## Which of the crystals that contain carbon has the wanted formation energy

The target was a formation energy of 0.47 eV/atom, within 0.03 eV/atom, and the candidates were 10 crystals that contain carbon. I calculated them one at a time with MACE-MPA-0 in MACE.

I started from the volume per atom values that earlier calculations had produced for the candidates:

\begin{tabular}{lrr}
\hline
candidate & structure & volume per atom (Å³) \\
\hline
Nb2VCN2 & P-6m2 & 10.4 \\
Si2SnC3 & P3m1 & 12.4 \\
La6InCdC2 & P4/mmm & 27.8 \\
Ta3NbC5 & Cm & 12.3 \\
GeTe4C & Cc & 33.2 \\
CaGeBC & P4/nmm & 15.0 \\
CaSbCN & R3m & 21.9 \\
Zr3Ta3Al2C4 & P3m1 & 14.4 \\
V2AlC & P6\_3/mmc & 12.1 \\
Si6GeC & Cm & 17.9 \\
\hline
\end{tabular}

In earlier results for crystals that contain carbon, the formation energy was mostly higher when the volume per atom was larger, which I used to pick the next candidate.

1. I started with V2AlC, which gave −0.54 eV/atom.
2. Since the value was too low, I went for GeTe4C, with a larger volume per atom of 33.2 Å³. It came out at 0.45 eV/atom.

That was within the tolerance of the target, so this crystal was the one I was looking for.